Using r2SCAN in VASP, we calculate the volume per atom of 16 crystals with the half-Heusler structure one after the other until one reaches 20.5 Å³ within 0.4 Å³. For every candidate the mean atomic mass is already known. The table gives it.

| candidate | mean atomic mass (u) |
|---|---|
| MgAuSn | 113.33 |
| CaCuBi | 104.20 |
| LiScSn | 56.87 |
| CaTlBi | 151.15 |
| MnAuSb | 124.56 |
| YPdSb | 105.70 |
| ErNiSb | 115.90 |
| CeSO | 62.73 |
| ScAuSn | 120.21 |
| InAuBi | 173.59 |
| VCoSi | 45.99 |
| ScAuSi | 90.00 |
| ZnAuAs | 112.42 |
| ScRhS | 59.98 |
| PtSiPb | 143.46 |
| ScAuGe | 104.85 |

Earlier calculations on crystals with the half-Heusler structure reveal a trend: the crystals with a higher mean atomic mass mostly show a larger volume per atom as well. The search follows this trend.

The search starts with ZnAuAs. Its volume per atom is 19.4 Å³.

The value lies below the target. We therefore choose ScAuSn, with a higher mean atomic mass of 120.21 u, and obtain 22.6 Å³.

A linear estimate from the last two results places the target near a mean atomic mass of 115.10 u. We take ErNiSb, the closest of those left at 115.90 u, and obtain 20.7 Å³.

Here the result agrees with the target of 20.5 Å³, which identifies this crystal as the one sought.